Take InCuO2 (R-3m). We change its pressure until the band gap is 0.439 eV, within 0.007 eV. The calculations are PBEsol, done in Quantum ESPRESSO. Nothing between the listed points is computed. The available settings are 0, 1.5, 3 and 6 GPa.

Start with 0 GPa. The value comes out at 0.400 eV. At the extreme setting used first, the computed value is too low. The remaining settings lie on a single side, and 3 GPa is taken next. It gives 0.475 eV. A linear estimate from the last two points puts the target near 1.6 GPa. We run at 1.5 GPa, the closest available setting. That gives 0.437 eV. That result falls inside the tolerance. The search ends here, with three runs in total.